Finding the pressure at which Sc3InB (Pm-3m) reaches a wanted lattice parameter a

I want the pressure at which Sc3InB (Pm-3m) has a lattice parameter a of 4.732 Å, to within 0.009 Å. To find it, I run LAK calculations in VASP. The settings available to me are 0, 3, 6 and 12 GPa, and nothing in between.

Starting at 6 GPa, I get 4.630 Å. The result is too low. I know that pressure usually shortens the lattice parameters, so the next setting is 3 GPa. It gives 4.679 Å. A linear estimate from the last two runs puts the target at about -0.2 GPa. I use the nearest setting, 0 GPa, and obtain 4.733 Å. This satisfies the tolerance, so no further run is needed.

For reference, here are all the runs described above, in the order they were carried out.

```
pressure (GPa)  a (Å)
6               4.630
3               4.679
0               4.733
```